At what biaxial strain in the (10-10) plane does Si4GeSnC4 (P3m1) reach an in-plane stress of 3.93 GPa, within 0.50 GPa? Calculations with MACE-MPA-0 in MACE can answer that, as follows. Runs can be set up at -2, -1, +1 and +2 %, but not at any setting other than these.

I started at +1 %, which gives 2.13 GPa. Here it helps to recall that more stretching needs more tensile stress. The value is currently too low, so the next run uses +2 % and gives 4.11 GPa. That falls within the tolerance around the target, which ends the search. Interpolated between the calculated points, the setting for exactly 3.93 GPa is roughly +1.91 %.